Search among 11 crystals with the rock-salt structure for a transverse speed of sound of 5.7 km/s, tolerance 0.1 km/s. Method: SevenNet-0 in SevenNet, one candidate per run. From earlier calculations, the volume per atom of every candidate is known. It is listed below.

```
candidate	volume per atom (Å³)
NiS	13.311
PbS	27.141
CoS	12.797
ZrAs	20.581
ZrN	12.293
SnTe	32.907
TiC	10.184
InN	13.069
NbC	11.426
YAs	24.951
LiCl	16.944
```

Guide for the choice: among crystals with the rock-salt structure, a larger volume per atom has mostly come with a lower transverse speed of sound in earlier results.

1. First candidate: ZrAs. Its transverse speed of sound is 2.6 km/s.
2. Too low. Next is a crystal with a smaller volume per atom: TiC, at 10.184 Å³. It gives 5.7 km/s.

This is the crystal in question, and the search is done.